## The transverse speed of sound of crystals that contain germanium: locating a match

We search among 16 crystals that contain germanium for one with a transverse speed of sound of 1.3 km/s within 0.1 km/s, computing one candidate after the other with MACE-MPA-0 in MACE. The table below lists the known mean atomic mass of each candidate.

```json
[
  {"candidate": "Sc4GeO8 (C2/m)", "mean atomic mass (u)": 29.27},
  {"candidate": "HfGeO4 (Pc)", "mean atomic mass (u)": 52.52},
  {"candidate": "BaSrHfGeO6 (F-43m)", "mean atomic mass (u)": 57.21},
  {"candidate": "Ni6Pt2Si3Ge (P3m1)", "mean atomic mass (u)": 74.93},
  {"candidate": "GdGaGe (P-6m2)", "mean atomic mass (u)": 99.87},
  {"candidate": "Ge2Sn2Te3Se (Cm)", "mean atomic mass (u)": 105.56},
  {"candidate": "Mg2TiGeO6 (C2/m)", "mean atomic mass (u)": 26.51},
  {"candidate": "RuGe2 (Cmce)", "mean atomic mass (u)": 82.11},
  {"candidate": "Ge4SnPb3 (P-43m)", "mean atomic mass (u)": 128.85},
  {"candidate": "Cd2Cu2Ag2GeSnSe8 (C2)", "mean atomic mass (u)": 86.92},
  {"candidate": "GeSiC2 (P3m1)", "mean atomic mass (u)": 31.18},
  {"candidate": "ZnCu2GeTe4 (Aem2)", "mean atomic mass (u)": 96.94},
  {"candidate": "Al3Pd3PtGe (R3)", "mean atomic mass (u)": 83.49},
  {"candidate": "Ga2Ge (I4/mcm)", "mean atomic mass (u)": 70.69},
  {"candidate": "Mn2FeGe (F-43m)", "mean atomic mass (u)": 59.59},
  {"candidate": "Co2NiIrGe4 (Pm)", "mean atomic mass (u)": 82.41}
]
```

For crystals that contain germanium, earlier results link a higher mean atomic mass mostly to a lower transverse speed of sound. We pick candidates with this in mind. HfGeO4 comes first. Its transverse speed of sound is 3.2 km/s. The value lies above the target, so the next candidate has a higher mean atomic mass: GdGaGe at 99.87 u, giving 2.4 km/s. The result exceeds the target. Next comes Ge4SnPb3, whose mean atomic mass is higher at 128.85 u, and it yields 1.4 km/s. With this the target 1.3 km/s is reached, and this crystal is our answer. The search uses three runs.